**Selecting a crystal from crystals that contain oxygen by its band gap**

This part of the report searches 15 crystals that contain oxygen for one with a band gap of 9.62 eV, within 0.20 eV, and the band gap of each candidate is calculated in turn with evGW0@r2SCAN in VASP 6.6.1. The crystal structures used here had already been relaxed with r2SCAN before these calculations were carried out.

For each candidate, the mean atomic mass is already known, as shown in the table below.

```
candidate   structure  mean atomic mass (u)
LiInO2       I4_1/amd                    38
Al2O3            R-3c                    20
ZrTiPb2O6      P4/mmm                    65
Y2CuAgO4        P-6m2                    52
InCuSi2O6          R3                    33
Ga2CuAgO4       P-6m2                    47
K2TaNbO6           Cm                    45
ZrTiSi2O8        Immm                    27
TeSO6             R-3                    32
TaNbIn2O8          P2                    53
Ga2O3            C2/m                    37
CaZnC2O6          R-3                    23
Sr2Sb2S3O2       C2/m                    61
Al2O3            C2/m                    20
HfTi7O16           P1                    32
```

Earlier results for crystals that contain oxygen show that those with a higher mean atomic mass mostly have a smaller band gap, and this trend was used to guide the choice of candidates. Starting with Ga2CuAgO4, the band gap comes out as 1.58 eV. The value is below the target, so the search moves to a candidate with a lower mean atomic mass. This is Al2O3 (R-3c), whose mean atomic mass is 20 u, and it gives 9.60 eV. Since this result lies within the tolerance, this crystal is the one being looked for, and the search was complete after two runs.